Target: maximum zone-centre phonon frequency without LO shift of 714.53 cm⁻¹ ± 20.00 cm⁻¹ among 13 crystals of three elements. Candidates are calculated one by one with PBEsol in VASP 6.6.1.

From earlier calculations, the mean nearest-neighbour distance of each candidate is known:

```
candidate         structure  mean nearest-neighbour distance (Å)
TiWN                 P4/nmm                                 2.13
Ta3SiC4               P-43m                                 1.98
Al2CdTe4                I-4                                 2.66
Th2TeN2              I4/mmm                                 2.57
BaCuF3     cubic perovskite                                 2.27
NiRuSi2              P4/mmm                                 2.45
MgSiS3                  R-3                                 2.34
ZnPt2Sn               F-43m                                 2.77
LiNbS2             P6_3/mmc                                 2.49
Al5As3P2                R3m                                 2.41
Sc2ZnPb              P4/mmm                                 2.95
ZrZn2Al              P4/mmm                                 2.83
AlBiO3     cubic perovskite                                 2.03
```

For crystals of three elements, earlier results link mean nearest-neighbour distance and maximum zone-centre phonon frequency without LO shift: where the mean nearest-neighbour distance is larger, the maximum zone-centre phonon frequency without LO shift is mostly lower. This sets the order of the search. ZrZn2Al is calculated first and gives 322.95 cm⁻¹. To bring the value up, TiWN is chosen for its smaller mean nearest-neighbour distance (2.13 Å). Result: 546.68 cm⁻¹. Below target. Next is Ta3SiC4, with a smaller mean nearest-neighbour distance of 1.98 Å: 721.81 cm⁻¹. The result is close enough to 714.53 cm⁻¹, and the search ends with this crystal.